### Volume per atom of ZrHfCN (P-6m2) as a function of biaxial strain in the (0001) plane

Target: a volume per atom of 11.93 Å³ ± 0.04 Å³ for ZrHfCN (P-6m2), by adjusting the biaxial strain in the (0001) plane. Calculations: PBE, Quantum ESPRESSO 7.5. Runs are only possible at the settings -3, -2, -1 and 0 %.

A first run at 0 % yields 12.41 Å³. So far the result is too high. It is known that stretching a crystal usually gives it more volume, so −2 % is the next setting to try. It gives 12.02 Å³. The change was in the right direction but too small. A run at −3 % yields 11.82 Å³. Neither −3 % nor −2 % gives a result within the tolerance, although the target 11.93 Å³ lies between them and no setting lies in between. Of the two, −2 % is closer, with 12.02 Å³. A linear estimate places the target at about −2.5 %.

The following table gives every run from this page in the order it was made.

| strain (%) | volume per atom (Å³) |
|---|---|
| 0 | 12.41 |
| −2 | 12.02 |
| −3 | 11.82 |